## Search over biaxial strain in its plane for a chosen mean nearest-neighbour distance of Hg6TeSe2S3 (single layer)

Calculations with PBEsol in VASP were used to find at which biaxial strain in its plane the mean nearest-neighbour distance of Hg6TeSe2S3 (single layer) came to 2.5444 Å, within 0.0004 Å. The available settings were limited to 0, +0.8, +1.6 and +2.4 %, and no runs were made at other values.

At 0 %, the starting point, the result was 2.5391 Å. The result up to this point was too low. Because stretching a crystal usually moves its atoms apart, the setting was changed to +1.6 %. This gave 2.5446 Å. The target of 2.5444 Å was thereby met within the tolerance, and the search ended after two runs. By interpolation between the runs, a result of exactly 2.5444 Å would correspond to about +1.542 %.